## Searching among crystals of space group C2/m for a given density

Among 8 crystals of space group C2/m, one with a density of 7.03 g/cm³, within 0.09 g/cm³, is sought. Candidates are calculated one at a time with AM05 in VASP 6.6.1.

Each candidate comes with a known mean atomic mass, listed below.

| candidate | mean atomic mass (u) |
|---|---|
| Ge3SnSe4 | 81.56 |
| SnPb3Te4 | 156.34 |
| Ge3SnS4 | 58.10 |
| Ge3SnTe4 | 105.88 |
| Nb2O5 | 37.97 |
| Ti2SiGe | 49.11 |
| HfTi3O8 | 37.51 |
| V2NiS4 | 41.26 |

Among crystals of space group C2/m, a higher mean atomic mass mostly goes with a higher density, according to earlier results. The search uses this.

The first result, for SnPb3Te4, is 7.84 g/cm³. This is above the target. A candidate with a lower mean atomic mass should help, and Ge3SnSe4 has one, at 81.56 u. Its result is 5.94 g/cm³. That is too low, so a crystal with a higher mean atomic mass comes next: Ge3SnTe4, with 105.88 u. It gives 6.47 g/cm³. No untried candidate has a mean atomic mass between 105.88 u and 156.34 u, the range indicated by the results and the search rule. The search therefore ends without a hit. Of the crystals tried, Ge3SnTe4 came closest, at 6.47 g/cm³.